### Determination of the thickness of a hydrogen-capped film with (11-20) faces at which SiGe (R-3m) attains a specified electron affinity

The thickness of a hydrogen-capped film with (11-20) faces at which the electron affinity of SiGe (R-3m) reaches 3.565 eV, within 0.030 eV, is sought. It is determined by calculations with PBEsol in VASP 6.6.1. The crystal structures were relaxed beforehand with PBE. Runs are limited to the following settings: 4, 6, 7.9 and 9.9 Å.

The first run, at 4 Å, gives 3.027 eV.

At the outermost setting used in the first run, the value came out too low, which leaves only the settings on one side. Of these, 7.9 Å is taken next and gives 3.554 eV.

The result agrees with the target, 3.565 eV, to within the tolerance. The search is therefore stopped.